Calculations with PBE+D3(BJ) in ABINIT 10.8.3 are used to find the strain along [010] under uniaxial stress at which AlGaSbP (Pmm2) has a density of 4.275 g/cm³, to within 0.005 g/cm³. No settings other than -3.6, -2.4, -1.2 and 0 % were considered in the runs.

Starting at 0 %, a value of 4.264 g/cm³ is obtained.

So far the value is too low. -1.2 % is tried next, since stretching a crystal usually lowers its density. It gives 4.290 g/cm³. The search ends without a match. Between the adjacent settings -1.2 % and 0 % the target of 4.275 g/cm³ is crossed, but both results are outside the tolerance. The nearest is 0 % with 4.264 g/cm³, and interpolation suggests about -0.5 %.